The biaxial strain in the (0001) plane required for the band gap of B2PN (R3m) to reach 0.84 eV, within a tolerance of 0.02 eV, is located by a series of r2SCAN runs in GPAW 26.7.0. Prior to these calculations, all structures were relaxed with PBE. Calculations were restricted to 0, +1, +2 and +3 %.

A value of 0.51 eV results from the initial calculation at 0 %. The value from the first run at an extreme setting was found to be too low, which left settings on one side only. +1 % was taken next and gave 0.66 eV. A straight line through the last two runs reaches the target at about +2.2 %. The nearest available setting, +2 %, gives 0.79 eV. The change was in the correct direction yet insufficient. A run further along, at +3 %, yields 0.90 eV. No setting meets the tolerance. The neighbouring settings +2 % and +3 % give results either side of the target of 0.84 eV, but neither lies close enough. The nearer is +2 %, with 0.79 eV, and a straight line between the two results reaches 0.84 eV at about +2.5 %.